### Tuning the band gap of MgZnO2 (P3m1) by biaxial strain in the (0001) plane

The aim was to find the biaxial strain in the (0001) plane at which MgZnO2 (P3m1) has a band gap of 3.28 eV, to within 0.01 eV, using G0W0@PBE calculations in VASP. Before the calculations, the structures were relaxed with a different method, PBE. Calculations are available only at 0, +1.2, +2.4 and +3.6 %, so the answer is limited to these settings.

At 0 %, the starting point, the result is 3.37 eV.

With the first run at an extreme setting giving too high a value, there was only one way to go, and +2.4 % was run next, giving 3.28 eV.

That is close enough to the target, 3.28 eV, and the search stops here after two runs.